**The share of Cd replaced by Hg at which ZnCd3S4 (Amm2) reaches a target formation energy**

To find where the formation energy of ZnCd3S4 (Amm2) equals -0.66 eV/atom within 0.02 eV/atom, we vary the share of Cd replaced by Hg and calculate each setting with PBEsol in GPAW. We compute this quantity only at 0, 33.3, 66.7 and 100 %.

The first run, at 33.3 %, gives -0.56 eV/atom.

A second run at 66.7 % gives -0.46 eV/atom. It is needed because the first value is too high and one run does not show which way to move.

Since the step points in the wrong direction, we reverse and calculate at 0 %, which gives -0.67 eV/atom.

This result lies within the tolerance, and the search ends.